**Exercise: setting the strain normal to the plane of Si3Sn (P-4m2) by changing the biaxial strain in the (001) plane**

Here the task is to tune the biaxial strain in the (001) plane until the strain normal to the plane of Si3Sn (P-4m2) is 1.72 %, within 0.20 %. The runs are done with PBE in VASP. In this exercise, calculations are limited to -3, -1.5, +1.5 and +3 %.

The first run, at -1.5 %, gives 1.17 %.

So far the value is too low. Since a crystal that is stretched in a plane usually gets thinner across it, the next run uses -3 %, which gives 2.34 %.

None of the available settings works. The results for the neighbouring settings -3 % and -1.5 % lie on either side of 1.72 %, each outside the tolerance. The best we can offer is -1.5 %, at 1.17 %. A straight line between the two results gives about -2.2 % for the target.